Among 12 crystals of space group R-3m, which one reaches a mean nearest-neighbour distance of 2.2292 Å, within 0.0400 Å? Candidates are calculated one by one with rev-vdW-DF2 in VASP.

The table lists the known mean atomic mass for each candidate.

| candidate | mean atomic mass (u) |
|---|---|
| Ga2GeTe4 | 103 |
| HfNCl | 76 |
| NiTe | 93 |
| CdMoCl6 | 53 |
| La2GeCl2 | 84 |
| Sc2GeSe | 60 |
| BTe | 69 |
| GeBi2Te2S2 | 116 |
| La2GeBr2 | 102 |
| Zr2Ti2C3N | 41 |
| GeAs2Te2S2 | 77 |
| BS | 21 |

Among crystals of space group R-3m, a higher mean atomic mass mostly goes with a larger mean nearest-neighbour distance, at least in earlier results. That is a useful guide here.

Starting with Ga2GeTe4, the result is 2.8150 Å.

With the last result too high, Sc2GeSe follows (mean atomic mass 60 u, which is lower), and it gives 2.7233 Å.

To bring the value down, Zr2Ti2C3N is next, as its mean atomic mass is lower (41 u). The result is 2.2230 Å.

With that, the search is over, since this crystal meets the target within tolerance.